Candidate search for a given basal-plane phonon-limited resistivity at 300 K among crystals of three elements

The question is which of 14 crystals of three elements reaches a basal-plane phonon-limited resistivity at 300 K of 25.59 μΩ cm within 1.00 μΩ cm. Calculations with r2SCAN in the unnamed code address one candidate at a time. Drude plasma energy from earlier calculations, by candidate:

| candidate | structure | Drude plasma energy (eV) |
|---|---|---|
| In4NiCu | P4/mmm | 7.530 |
| TiNbB | P3m1 | 3.420 |
| Y3Zn2Pd | P4/mmm | 3.973 |
| Ti2AlC | R-3m | 3.751 |
| AlNiCu2 | P4/mmm | 6.533 |
| VMoN2 | P-6m2 | 4.313 |
| In4NiPd | P4/mmm | 7.359 |
| HfV2C3 | P-3m1 | 3.815 |
| TaSiSb | P4/nmm | 2.473 |
| Hf3C2N | P-3m1 | 5.472 |
| AlCuRh2 | P4/mmm | 4.873 |
| NbCo2Rh | P4/mmm | 4.806 |
| Hf2AlC | R-3m | 4.291 |
| Ta2GaC | R3m | 5.122 |

Guide for the choice: in earlier results on crystals of three elements, those with a higher Drude plasma energy mostly had a lower basal-plane phonon-limited resistivity at 300 K.

Starting with Hf3C2N, the calculation gives 8.77 μΩ cm. Below target. VMoN2, whose Drude plasma energy is lower at 4.313 eV, gives 11.68 μΩ cm. The value is too low. Ti2AlC, with a lower Drude plasma energy of 3.751 eV, comes next and gives 10.66 μΩ cm. Against the rule of thumb, Ti2AlC lies further from the target. So Drude plasma energy does not decide alone. The search goes on. We are below the target, so a crystal with a lower Drude plasma energy comes next. For TaSiSb, with 2.473 eV, the value is 25.49 μΩ cm. This crystal matches the target of 25.59 μΩ cm. The search ends after four runs.